Using PBE in GPAW 26.7.0, we calculate the volume per atom of Mo3PC2 (R32) at several settings of the biaxial strain in the (0001) plane, looking for the one that gives 12.22 Å³ within 0.03 Å³. Runs are available at -1, 0, +1 and +2 % and at no other settings.

To begin, we try 0 %. The result is 11.86 Å³.

A value that is too low can be corrected with some basic physics: stretching a crystal usually gives it more volume. So we move to +2 %. This gives 12.20 Å³. That result is close enough to 12.22 Å³, and we can stop.